### Finding the biaxial strain in the (010) plane at which SiGeN2O (P2_1) reaches a given in-plane stress

We want to find the biaxial strain in the (010) plane that brings the in-plane stress of SiGeN2O (P2_1) to 1.585 GPa, with a tolerance of 0.400 GPa, using PBEsol calculations in VASP. The setting cannot be varied freely here, because results can be obtained at -1.5, -0.75, +0.75 and +1.5 % and at no other values.

The first run, at −1.5 %, gives −3.523 GPa. So far the value is too low. Since more stretching needs more tensile stress, the next setting should lie on the side that corrects this, and we therefore try +0.75 %, which gives 1.748 GPa. That is close enough to 1.585 GPa to meet the tolerance, and the search is therefore finished.